# Finding the biaxial strain in the (0001) plane that gives SiGe3 (P3m1) a chosen density

I want to find the biaxial strain in the (0001) plane at which SiGe3 (P3m1) has a density of 4.47 g/cm³, within 0.01 g/cm³. For this I use PBEsol in GPAW. Keep in mind that the only settings I am able to compute are 0, +1, +2 and +3 %.

I begin at 0 %, which gives 4.61 g/cm³. Since the value is too high and stretching a crystal usually lowers its density, I shift to +1 %. The result there is 4.53 g/cm³. The linear estimate from the last two runs is about +1.8 %. The nearest setting I can use is +2 %, and there I obtain 4.46 g/cm³. The result lies within the tolerance of the target, so I am done after three runs.